The search looks for the thickness of a film with (11-20) faces that brings the work function of ZrMoN2 (P-6m2) to 3.786 eV within 0.008 eV, using PBEsol calculations in CP2K. Only the settings 4.4, 5.9, 7.3 and 8.8 Å are available for runs.

Starting at 4.4 Å, the result is 3.679 eV. Result of the first run, at the edge of the range: too low. The search therefore moves to the only side left and runs 7.3 Å, obtaining 3.841 eV.

The target is bracketed by 4.4 Å and 7.3 Å. A run at 5.9 Å, in between, gives 3.784 eV. This meets the target 3.786 eV within the tolerance. The search ends here, after three runs.